### A search of crystals that contain iodine for a specified band gap

The task was to identify which of 11 crystals that contain iodine has a band gap of 3.087 eV within 0.100 eV. The band gap was computed successively for individual candidates with r2SCAN in GPAW 26.7.0. Earlier calculations provide the mean nearest-neighbour distance for all candidates, as summarised below.

| candidate | structure | mean nearest-neighbour distance (Å) |
|---|---|---|
| KNaHI | P4mm | 2.644 |
| AgI | zinc blende | 2.858 |
| Cs3I2Br | I4/mmm | 3.763 |
| Sr2IBrCl2 | P-6m2 | 2.945 |
| TaCu3As2I2 | Cmm2 | 2.467 |
| K2SnI4BrCl | I4mm | 2.975 |
| MgNiPI | Pmm2 | 2.374 |
| SrI2 | fluorite | 3.482 |
| CsPbIF2 | P4/mmm | 2.863 |
| CuI | Cmcm | 2.698 |
| RbCdI3 | P6_3mc | 3.228 |

Among crystals that contain iodine, a larger mean nearest-neighbour distance has mostly been found together with a larger band gap in earlier results, and the selection of candidates was guided accordingly.

The first candidate, CuI, gives a band gap of 0.514 eV.

The value lies below the target. The next candidate, SrI2, has a larger mean nearest-neighbour distance of 3.482 Å and gives 3.603 eV.

A straight line through the two most recent results meets the target at a mean nearest-neighbour distance near 3.351 Å. The nearest remaining candidate, RbCdI3 with 3.228 Å, gives 2.359 eV.

The search concluded without a match. On the basis of the results obtained and the rule that guided the selection, the desired crystal should have a mean nearest-neighbour distance between 3.228 Å and 3.482 Å, but none of the untried candidates falls within this interval. The closest result was that of SrI2, at 3.603 eV.